Out of 14 crystals of space group R3, which one comes to a transverse speed of sound of 2.72 km/s, within 0.06 km/s? We check the candidates one after another with SevenNet-l3i5+D3(BJ) in SevenNet 0.13.0.

From previous calculations, the candidates have these values of volume per atom:

```
candidate      volume per atom (Å³)
HfZn2PbO6                     12.08
Y2AlGa3In2O12                 11.59
HfZn2SiO6                     10.08
Y3SbO6                        14.82
Ga3SbO6                       11.03
MgCdSn2O6                     12.31
ScAlGa2O6                      9.94
LiTaNbAgO6                    12.30
Y2ScInO6                      13.37
Sc3SbO6                       12.45
HfZn2GeO6                     10.67
Mg2TiGeO6                     10.10
HfZn2SnO6                     11.60
La3ScO6                       15.59
```

Previous results give us a rule of thumb for crystals of space group R3. When their volume per atom is larger, their transverse speed of sound is mostly lower, and this guides the choice.

First up is Mg2TiGeO6, and its transverse speed of sound is 4.39 km/s. That is too high, so the next pick has a larger volume per atom: Y3SbO6, at 14.82 Å³. It gives 2.72 km/s. So this is the crystal we set out to find, and it took two runs to get there.